## Finding a crystal with a set formation energy among crystals that contain titanium

Among 11 crystals that contain titanium, which reaches a formation energy of -0.532 eV/atom to within 0.070 eV/atom? UPET 0.3.1 calculations with PET-OMAD-S, one candidate at a time, will tell.

Earlier calculations give the following volumes per atom for the candidates.

```
candidate	volume per atom (Å³)
TiTaSi3Ge (C2)	14.48
Ti2MoCN2 (I4/mmm)	9.65
TiNbAl2 (Heusler)	16.09
ZrHfTi2N4 (R3m)	10.45
Ti2CuAg (P4/mmm)	14.95
TiNb2C3 (Immm)	10.66
TiRh (CsCl type)	14.43
TiAlWC (P-6m2)	13.17
Zr2HfTiN4 (P2/m)	11.09
TiNbC (P3m1)	13.32
Zr3TiC4 (Pm-3m)	12.09
```

In earlier results for crystals that contain titanium, volumes per atom and formation energies mostly rise together: a larger volume per atom, a higher formation energy. The selection follows this trend.

TiNbAl2 comes first and gives -0.172 eV/atom. The result is above the target. We move to a smaller volume per atom and take Ti2CuAg (14.95 Å³), which gives -0.017 eV/atom. The result for Ti2CuAg moved away from the target, against the rule of thumb, so the volume per atom is not all that matters. Since that is too high, TiAlWC, with a smaller volume per atom of 13.17 Å³, is next. Result: -0.494 eV/atom. Done: TiAlWC, with -0.494 eV/atom.